# A target band gap among crystals that contain tellurium

This workflow searches 15 crystals that contain tellurium for one whose band gap equals 1.985 eV to within 0.100 eV, calculating candidates one after another with PBE in CP2K. These calculations start from structures relaxed in a preceding step with PBEsol.

The mean atomic mass of every candidate is already known and is listed in the table below.

```
candidate          mean atomic mass (u)
Mg2Te3O8 (C2/c)                      43
Sn2Te6C (C222)                      113
Y3CuTeSeS3 (P-6)                     70
Zn4PbTe2Se3 (R3m)                    96
RuTe2 (Pnnm)                        119
Sr2TeO5 (C2/c)                       48
GeSnTe2 (Imma)                      112
Na4TeO5 (P-1)                        30
Pb5TeS4 (I4/m)                      129
Zn6TeS5 (P3m1)                       57
Cd3Te3O10 (P2_1)                     55
Cd6Te5Se (P3m1)                     116
Mg6TeSeS4 (P3)                       40
Hg2TeS (R-3m)                       140
GaCuTeSe (Cc)                        85
```

Since, among crystals that contain tellurium, the band gap has mostly been smaller where the mean atomic mass is higher, the workflow takes this into account when choosing the next candidate.

For RuTe2, the first crystal calculated, the band gap is 0.386 eV. With the last result too low, Y3CuTeSeS3 is chosen next for its lower mean atomic mass of 70 u. Its calculation gives 1.637 eV. This is too low, so the next candidate should have a lower mean atomic mass. The choice is Zn6TeS5, whose mean atomic mass is 57 u, and it gives 0.204 eV. Contrary to the rule of thumb, Zn6TeS5 lands further from the target, so the mean atomic mass cannot be the only factor. The search goes on. Since the result lies below the target, a crystal with a lower mean atomic mass is taken next: Na4TeO5, at 30 u, which gives 2.045 eV. With this value the crystal meets the requirement, and no further candidates need to be calculated.